## A wanted ionisation energy among films with (110) faces that contain selenium

I look for an ionisation energy of 5.293 eV, within 0.050 eV, among 15 films with (110) faces that contain selenium. Each candidate is calculated separately with PBE in the unnamed plane-wave code.

Earlier calculations give the mean nearest-neighbour distance of each candidate:

```
candidate        crystal structure                    film  mean nearest-neighbour distance (Å)
HgSe(110)              zinc blende                  19.9 Å                                 2.67
Pb7SeS6(110)                  C2/m                   8.3 Å                                 2.74
AlAgSe2(110)                 I-42d                   4.3 Å                                 2.41
Cd2SeS(110)                      –   9 Å, S at the surface                                 2.55
AlCuSe2(110)                 I-42d                  10.0 Å                                 2.38
SnSe2(110)                   I-42d                  13.4 Å                                 2.52
NaLuSeS(110)                I4_1md                  11.9 Å                                 2.67
Sb4Te3Se3(110)                C2/m                  14.0 Å                                 2.75
HfPtSe2S2(110)                Imm2                  10.6 Å                                 2.46
HgCdSe2(110)                Pmn2_1                  11.4 Å                                 2.63
Pb2SeS(110)                   P4mm                  15.3 Å                                 2.85
CdSe(110)                        –  9 Å, Se at the surface                                 2.63
InAgSe2(110)                 I-42d                   6.6 Å                                 2.58
SnSeS(110)                    Imma                   8.1 Å                                 2.59
Ga2Ag2SeS3(110)                  –  8 Å, Se at the surface                                 2.37
```

My choice follows earlier results for films with (110) faces that contain selenium, in which the ionisation energy is mostly lower where the mean nearest-neighbour distance is larger.

1. First candidate: HfPtSe2S2(110). Result: 5.600 eV.
2. The result is above the target, so the next pick has a larger mean nearest-neighbour distance. That is Cd2SeS(110), with 2.55 Å, and it gives 5.848 eV.
3. The result for Cd2SeS(110) moved away from the target, against the rule of thumb. So the mean nearest-neighbour distance is not all that counts. I continue. Since we are above the target, the next candidate should have a larger mean nearest-neighbour distance. We choose Pb7SeS6(110), whose mean nearest-neighbour distance is 2.74 Å, and get 4.744 eV.
4. Below target. The next choice is InAgSe2(110), with a smaller mean nearest-neighbour distance of 2.58 Å, giving 5.650 eV.
5. That is above the target. Next is HgSe(110), with a larger mean nearest-neighbour distance of 2.67 Å. Result: 5.283 eV.

That is the crystal sought. I needed five runs to find it.